**Searching crystals with the zinc-blende structure for a given band gap**

I have 14 crystals with the zinc-blende structure to choose from and want one with a band gap of 4.07 eV, within 0.20 eV. The band gap is calculated with r2SCAN in GPAW, candidate by candidate. For the structures themselves I relied on a prior relaxation with PBEsol.

I do not need to calculate the mean atomic mass. It is known for all candidates and listed here.

<table>
<tr><th>candidate</th><th>mean atomic mass (u)</th></tr>
<tr><td>FeN</td><td>34.93</td></tr>
<tr><td>CdS</td><td>72.23</td></tr>
<tr><td>ZrAs</td><td>83.07</td></tr>
<tr><td>SnP</td><td>74.84</td></tr>
<tr><td>BN</td><td>12.41</td></tr>
<tr><td>CdTe</td><td>120.00</td></tr>
<tr><td>HgS</td><td>116.33</td></tr>
<tr><td>NiO</td><td>37.35</td></tr>
<tr><td>AlN</td><td>20.49</td></tr>
<tr><td>HgTe</td><td>164.09</td></tr>
<tr><td>GaP</td><td>50.35</td></tr>
<tr><td>BAs</td><td>42.87</td></tr>
<tr><td>BeSe</td><td>43.99</td></tr>
<tr><td>BP</td><td>20.89</td></tr>
</table>

I choose the next candidate using a trend from earlier results: in crystals with the zinc-blende structure, a higher mean atomic mass mostly comes with a smaller band gap.

I start with CdS, whose band gap comes out as 1.56 eV. The result lies below the target. Next I take BN, with a lower mean atomic mass of 12.41 u, and obtain 5.01 eV. A linear estimate based on the last two results points to a mean atomic mass of about 28.71 u. With 34.93 u, FeN is the closest candidate left. It gives 0.00 eV. Fitting a straight line through the two latest results, I estimate a mean atomic mass of about 16.64 u. No remaining crystal is closer than AlN, with 20.49 u, which gives 3.98 eV. This candidate is the one I wanted, found after four runs.